### Searching films that contain tantalum for a target density of states near the Fermi level

We look for a density of states near the Fermi level of 0.74 states/eV per atom, within 0.03 states/eV per atom, among 13 films that contain tantalum. Each candidate is calculated in turn with PBEsol in VASP.

Earlier calculations give the following values of mean nearest-neighbour distance for the candidates.

\begin{tabular}{lrrr}
\hline
candidate & crystal structure & film & mean nearest-neighbour distance (Å) \\
\hline
TaCo2Mo(110) & Pmmm & 8.6 Å & 2.5051 \\
Ta3In(001) & – & 13 Å, In at the surface & 2.8295 \\
TiTaNbC3(110) & I4mm & 8.8 Å & 2.1053 \\
TaAl2Pt(010) & Pmc2\_1 & 17.0 Å & 2.6683 \\
TaSeN(001) & P2\_1/c & 8.4 Å & 2.1430 \\
TaC(110) & zinc blende & 15.3 Å & 2.0495 \\
TaW3(110) & Fm-3m & 4.5 Å & 2.6090 \\
TaNbCN(010) & Pmm2 & 11.0 Å & 2.1414 \\
TaCo2Si3(111) & – & 12 Å, Ta at the surface & 2.3096 \\
TaNbP2(11-20) & P-6m2 & 9.9 Å & 2.4797 \\
TaNi2(001) & I4/mmm & 11.7 Å & 2.5481 \\
TaNbN2(100) & Imm2 & 4.4 Å & 2.0940 \\
TiTaSi2(11-20) & R-3m & 7.1 Å & 2.4912 \\
\hline
\end{tabular}

The choice is guided by a trend seen earlier for films that contain tantalum. Those with a larger mean nearest-neighbour distance mostly show a higher density of states near the Fermi level.

We start with TaCo2Si3(111). Its density of states near the Fermi level comes out as 0.34 states/eV per atom. Below the target. Next is TaAl2Pt(010), with a mean nearest-neighbour distance of 2.6683 Å, which is larger. The calculation gives 0.66 states/eV per atom. A straight line through the last two results puts the target at a mean nearest-neighbour distance of about 2.7580 Å. Of the crystals left, Ta3In(001) comes nearest, at 2.8295 Å, and gives 0.74 states/eV per atom. Since this lies within the tolerance, the search ends with this crystal.